## Crystals of space group Imma: selection by minimum direct gap

Which of 15 crystals of space group Imma has a minimum direct gap of 3.7 eV, within 0.1 eV? Candidates are run in turn with r2SCAN in the unnamed plane-wave code.

The formation energy of each candidate is known from earlier calculations and is listed below.

\begin{tabular}{lr}
\hline
candidate & formation energy (eV/atom) \\
\hline
PtSnS4 & -0.510 \\
LaLuZr2O7 & -3.751 \\
Nb2ZnCdO7 & -2.303 \\
ZnAlInO4 & -2.255 \\
HfSnS4 & -1.112 \\
RbNbWO6 & -2.606 \\
Ca3GeS & -1.274 \\
CsNbWO6 & -2.638 \\
BaTi2SnO7 & -2.764 \\
LaHfNO2 & -3.061 \\
LiWSbO6 & -1.951 \\
LuYZr2O7 & -3.750 \\
YAlO3 & -3.623 \\
SnSeS & -0.464 \\
LiTaTeO6 & -1.996 \\
\hline
\end{tabular}

Among crystals of space group Imma, a higher formation energy has mostly gone with a smaller minimum direct gap in earlier results, and the search uses this to choose the next candidate. The search begins with LuYZr2O7, for which the result is 3.2 eV. The result is too low. LaLuZr2O7, with a lower formation energy (−3.751 eV/atom), follows and gives 3.7 eV. The value agrees with 3.7 eV within tolerance, which identifies this crystal as the one being searched for.